## Finding the pressure that gives Zr2Hf3O10 (R-3m) a chosen change in volume per atom

We want to know at which pressure the change in volume per atom of Zr2Hf3O10 (R-3m) reaches -1.495 %, within 0.200 %. We answer this with PBEsol calculations in VASP 6.6.1. Runs are available at 4, 8, 12 and 16 GPa and at no other settings.

A first calculation at 16 GPa returns -5.245 %. With the starting setting at the edge of what is available and its result below the target, the search can only proceed in one direction. It moves to 8 GPa, where the calculation returns -2.802 %. Fitting a straight line through the last two runs, we expect the target near 3.7 GPa. The closest setting available is 4 GPa, and there the result is -1.450 %. With this result inside the tolerance, we stop after three runs.